Among 12 crystals that contain sulfur, one with a band gap of 2.650 eV, within 0.100 eV, is wanted. Calculations with HSE06+D3 in VASP 6.6.1 treat one candidate at a time. The table below lists the mean atomic masses of the candidates, which are already known.

```
candidate       structure  mean atomic mass (u)
Bi4TeSe3S2             Cm                   126
CS2              P4_2/mnm                    25
CS14                 R-3m                    31
SiSeS                P2/m                    46
TiS2            CdI2 type                    37
GaS                  R-3m                    51
C4S3Cl4               P-1                    26
CSO                   R3m                    20
Bi3Sb3Te3Se4S2         P1                   117
GaS              P6_3/mmc                    51
AlS              P6_3/mmc                    30
SiTeS                Ima2                    63
```

Among crystals that contain sulfur, a higher mean atomic mass has in earlier results mostly gone together with a smaller band gap. The search draws on this tendency.

The search starts with CS2. The result is 4.056 eV. Since the value is too high, the next candidate should have a higher mean atomic mass. For GaS (R-3m) (51 u), the result is 2.585 eV. This meets the target of 2.650 eV within the tolerance. The crystal sought has been found after two runs.